Matching a target effective electron mass within a set of crystals that contain niobium

Out of 13 crystals that contain niobium, which one has an effective electron mass of 0.41 mₑ, to within 0.03 mₑ? I calculated the candidates one by one with r2SCAN+rVV10 in the unnamed code. The table below lists the minimum direct gap of each candidate, as known from earlier calculations.

```
candidate   structure  minimum direct gap (eV)
KNaTaNbO6          R3                     2.74
NbPb2BiO6        Pmm2                     1.81
TaNbAg2O6         R-3                     1.95
NbAlO4           Pbcn                     3.32
Li2MgNb2O7     I4/mmm                     2.56
Sr2NbBiO6        Amm2                     3.74
Sc2TaNbO8         I-4                     4.18
K2TaNbO6        Fm-3m                     2.25
TaNbH2O6          R-3                     3.09
NaLiTaNbO6         R3                     3.79
Nb6PbO16         Amm2                     2.69
Sr3Nb2CdO9      P-3m1                     3.58
Sr3CaNb2O9      P-3m1                     3.49
```

Earlier results for crystals that contain niobium suggest that a larger minimum direct gap usually goes with a larger effective electron mass, and we use that to guide the choice.

The first candidate is Nb6PbO16, with an effective electron mass of 0.60 mₑ. That is too high, so the next candidate should have a smaller minimum direct gap: Li2MgNb2O7, with 2.56 eV. It gives 0.46 mₑ. Too high, so the next choice is K2TaNbO6, whose minimum direct gap is smaller at 2.25 eV. The result is 0.42 mₑ. With this result the crystal counts as a match for 0.41 mₑ, and no further candidates need to be checked.